Determination of the biaxial strain in the (001) plane at which AuSn2 (Pbca) attains a given density

The density of AuSn2 (Pbca) is to be brought to 9.39 g/cm³, with a tolerance of 0.01 g/cm³, by varying the biaxial strain in the (001) plane. All values are obtained from PBE calculations in VASP 6.6.1. It is assumed that runs are possible at -1.5, -0.75, 0, +0.75 and +1.5 % and at no other settings.

A first run is made at 0 %, and a value of 9.43 g/cm³ is obtained.

The next setting is fixed by the observation that stretching a crystal usually lowers its density. As the present value is too high, the run is made at +1.5 %. It gives 9.30 g/cm³.

If the last two points are joined by a straight line, the target is met at roughly +0.46 %. At +0.75 %, the nearest setting that can be used, the result is 9.37 g/cm³.

The target 9.39 g/cm³ lies between the results for the neighbouring settings 0 % and +0.75 %, but neither result falls within the tolerance. The closest is obtained with +0.75 %, namely 9.37 g/cm³. A straight line between the two results reaches the target at about +0.50 %.

All runs described above are listed below in the order in which they were carried out.

| strain (%) | density (g/cm³) |
|---|---|
| 0 | 9.43 |
| 1.5 | 9.30 |
| 0.75 | 9.37 |